## SiO2 (I-42d): finding the thickness of a film with (110) faces that gives the wanted ionisation energy

We calculate the ionisation energy of SiO2 (I-42d) with r2SCAN+D4 in VASP 6.6.1 at several values of the thickness of a film with (110) faces, and stop when it reaches 8.35 eV within 0.03 eV. Before these calculations, r2SCAN relaxes all crystal structures. We restrict the search to 5.3, 7.1, 8.8 and 10.6 Å, since the setup allows runs at these settings only.

The first run, at 5.3 Å, gives 7.77 eV. Because the first run starts at the end of the available range and falls short of the target, the search continues only on the remaining side. Setting 7.1 Å follows and yields 8.33 eV. That meets the tolerance, and the search for 8.35 eV ends here.